At which pressure does the lattice parameter c of Sr2ZrNbO6 (P4/mmm) reach 8.220 Å, within 0.005 Å? Calculations with SevenNet-l3i5 in SevenNet can answer this. Runs were possible at a fixed set of settings only. These were 0, 1.5, 3, 4.5 and 6 GPa.

The search begins at 0 GPa, with a result of 8.273 Å. The current value is too high. Here the physics helps, since pressure usually shortens the lattice parameters. The next setting is therefore 3 GPa. It gives 8.220 Å. The value is within the tolerance. No further runs are needed.